Among 9 crystals that contain germanium, the task is to find one with a band gap of 2.52 eV, within 0.10 eV. The band gap is calculated with PBEsol in GPAW, one candidate at a time. The following table gives the mean nearest-neighbour distance of the candidates, based on earlier calculations.

| candidate | structure | mean nearest-neighbour distance (Å) |
|---|---|---|
| Si5Ge | P2_1/m | 2.3598 |
| Si2GeN4 | Imma | 1.8310 |
| Si2GeSnO8 | Cmmm | 1.8302 |
| Ge2Sb2Te4Se | Cm | 2.7948 |
| Si9Ge | I-4 | 2.3597 |
| ZrSi2GeO8 | C2/m | 1.8337 |
| SiGePb | Cm | 2.4934 |
| V2GeC | C2/m | 2.1540 |
| FeSiGe | Cmmm | 2.4322 |

Among crystals that contain germanium, a larger mean nearest-neighbour distance has mostly gone together with a smaller band gap in earlier results, and the search uses this to choose the next candidate. The first candidate is SiGePb, and its band gap comes out at 0.00 eV. The result is below the target. We therefore move to a crystal with a smaller mean nearest-neighbour distance, namely Si2GeSnO8 (1.8302 Å), which gives 2.46 eV. With this result, the search for a crystal near 2.52 eV is complete.